The question addressed here is which biaxial strain in the (010) plane gives CaZn3O4 (Amm2) a mean nearest-neighbour distance of 1.9697 Å, with a tolerance of 0.0020 Å. The answer is obtained from r2SCAN calculations in VASP. The set of admissible settings is restricted to -2, -1, 0, +1 and +2 %.

A first calculation is carried out at 0 %. It gives 1.9854 Å. At this stage the result is too high. It is known that stretching a crystal usually moves its atoms apart. The search therefore moves to −1 %, where the calculated value is 1.9776 Å. On a linear estimate from the last two runs, the target lies near −2.0 %. The closest setting available is −2 %, and the result there is 1.9703 Å. The run at −2 % gives 1.9703 Å, which satisfies the target of 1.9697 Å. The search is complete after three runs.